### Finding the pressure that gives VW3Se2S6 (P3m1) a target density

We want to find the pressure at which VW3Se2S6 (P3m1) has a density of 7.498 g/cm³, to within 0.040 g/cm³, using r2SCAN+D3(BJ) in the unnamed code. Because runs can only be done at 0, 1, 2 and 4 GPa, the question has to be settled at one of these settings.

The search begins at 0 GPa, where the value is 7.146 g/cm³. Our current value is too low. Physics points the way here: pressure raises the density. Following that, we moved to 2 GPa and obtained 7.421 g/cm³. The direction is right but the step was too small. Going further to 4 GPa gives 7.633 g/cm³. The target of 7.498 g/cm³ lies between the results for 2 GPa and 4 GPa, two neighbouring settings, and neither is close enough to count. The search therefore ends with 2 GPa as the closest setting, at 7.421 g/cm³. Linear interpolation between the two results suggests the target would be reached at about 2.7 GPa.